This section searches 15 crystals of three elements for a maximum zone-centre phonon frequency without LO shift of 1085.46 cm⁻¹ within 30.00 cm⁻¹, calculating one candidate at a time with PBEsol in the unnamed plane-wave code. Values of the mean nearest-neighbour distance are available for every candidate from prior calculations. They are given in the table.

```
candidate          mean nearest-neighbour distance (Å)
VCrB4 (Pmma)                                      1.89
InAuSn (I4/mmm)                                   2.84
WGeO5 (I4mm)                                      1.81
TaV2Ge6 (C222)                                    2.58
NbRu2N3 (I4/mmm)                                  2.09
LiNbF3 (P6_3/mmc)                                 1.87
GaBP2 (P3m1)                                      2.10
InBAs2 (R3m)                                      2.22
ThGeS (I4/mmm)                                    2.84
AlCoAg2 (P4/mmm)                                  2.67
MgGeS3 (R-3)                                      2.41
SiGe8Sn (Cm)                                      2.45
LiBF4 (Cmcm)                                      1.50
Sc3InN4 (P4/mmm)                                  2.22
Y3AlO (Pm-3m)                                     2.53
```

Earlier results for crystals of three elements show that those with a larger mean nearest-neighbour distance mostly have a lower maximum zone-centre phonon frequency without LO shift. This guides the choice of the next candidate.

1. The first candidate is TaV2Ge6, whose maximum zone-centre phonon frequency without LO shift comes out as 280.61 cm⁻¹.
2. Too low a result calls for a smaller mean nearest-neighbour distance. The candidate LiBF4, at 1.50 Å, gives 1090.96 cm⁻¹.

With this result the search among the crystals is complete, after two runs.